### Finding the uniaxial strain along z that gives Mg2Ge (antifluorite) a chosen shortest interatomic distance

For Mg2Ge (antifluorite), the task is to find the uniaxial strain along z at which the shortest interatomic distance equals 2.764 Å to within 0.002 Å. The runs below are PBEsol calculations done in the unnamed code. The runs can only be made at the following settings: -3, -2.5, -2, -1.5, -1, -0.5, 0, +0.5, +1, +1.5, +2, +2.5 and +3 %.

The first run, at 0 %, gives 2.756 Å. We know that stretching a crystal usually moves its atoms apart. With the current value too low, this points to +0.5 % as the next setting, which gives 2.760 Å.

Following a straight line through the last two points, the target should lie near +1.00 %. So the next run is at +1 %, the closest setting, and gives 2.765 Å. With this result close enough to 2.764 Å, the search ends after three runs.

The following table shows each of the runs described above, in chronological order.

| strain (%) | shortest distance (Å) |
|---|---|
| 0 | 2.756 |
| 0.5 | 2.760 |
| 1 | 2.765 |